The aim is to find the share of Se replaced by Te that brings the volume per atom of HfSe2 (CdI2 type) to 26.671 Å³, to within 0.300 Å³. Each run is a calculation with r2SCAN+D3(BJ) in VASP. Calculations are available only at 0, 25, 50, 75 and 100 %.

A first run at 100 % yields 30.716 Å³.

The search began at the end of the range of settings, where the result came out too high. This leaves settings on one side only. With 50 % the calculation gives 28.157 Å³.

A straight line through the last two runs reaches the target at about 21 %. The nearest available setting is 25 %, which gives 26.718 Å³.

This meets the target of 26.671 Å³ within the tolerance, which ends the search.